Finding a target minimum direct gap among crystals that contain fluorine

I looked for a crystal with a minimum direct gap of 3.285 eV, within 0.100 eV, among 12 crystals that contain fluorine, working through them one at a time with rVV10 in VASP 6.6.1. I should add that the structures used here had already been relaxed with PBEsol.

For every candidate the mean atomic mass was already available, as the table below shows.

```
candidate,mean atomic mass (u)
NaAsF6 (R-3),26.49
Rb2CdPbF6 (P4/mmm),60.45
LiAsF6 (R-3),24.48
CsAsF6 (R-3m),40.23
K2HgCl2F2 (I4/mmm),55.38
MgF2 (rutile),20.77
In2Pb3O5F2 (I4/mmm),80.77
K2CdCl2F2 (I4/mmm),42.79
Tl2Pb3O5F2 (I4/mmm),95.70
K2ZnCl2F2 (I4/mmm),36.07
KAsF6 (R-3),28.50
K2MgCl2F2 (I4/mmm),30.20
```

For crystals that contain fluorine, earlier results show the mean atomic mass and minimum direct gap mostly move in opposite directions: where the mean atomic mass is higher, the minimum direct gap is mostly smaller. That guided the choice. For NaAsF6, the first one I calculated, the result was 4.989 eV. Being too high, the result pointed to a crystal with a higher mean atomic mass. That was K2HgCl2F2, at 55.38 u, with a result of 3.315 eV. That makes this crystal the one being looked for, and the search stops here.